# Finding the biaxial strain in the (001) plane that gives Ge3PbSe4 (Pm) the wanted density

We want to find the biaxial strain in the (001) plane at which Ge3PbSe4 (Pm) has a density of 6.336 g/cm³, within 0.020 g/cm³. The runs are done with r2SCAN+rVV10 in VASP. Keep in mind that calculations are available only at -1.5, 0, +1.5 and +3 %, so the answer has to be one of these settings.

We start at 0 % and obtain 6.184 g/cm³.

So far the result is too low. Recall that stretching a crystal usually lowers its density. Following that, we try -1.5 % next and obtain 6.333 g/cm³.

That is within the tolerance, which ends the search after two runs.